# Tuning the mean nearest-neighbour distance of Cs2Pb2BrCl5 (Cmmm) through the shear strain between [010] and [100]

This section asks which shear strain between [010] and [100] gives Cs2Pb2BrCl5 (Cmmm) a mean nearest-neighbour distance of 2.978 Å, within 0.001 Å. Each run is a PBEsol calculation in VASP 6.6.1. We can run calculations at 0, +1.5, +3 and +4.5 %, and at no other settings.

The search begins at +1.5 %, with a result of 2.985 Å. This is too high, and a single run does not show which way to go, so a second run follows at +4.5 %. It gives 2.978 Å. This is close enough to the target of 2.978 Å, within the tolerance, and the search ends after two runs.